We want the density of KBrO3 (R3m) to be 3.72 g/cm³, within 0.03 g/cm³, and vary the pressure to get there. The calculations use PBEsol in VASP 6.6.1. The available settings are 0, 1.5, 3 and 4.5 GPa. Runs at other values are not possible.

A first calculation at 0 GPa gives 3.33 g/cm³. The value so far is too low. Since pressure raises the density, the next setting should lie on the side that corrects this, so the next run uses 3 GPa. It gives 3.71 g/cm³. That is close enough to the target 3.72 g/cm³, and the search ends after two runs.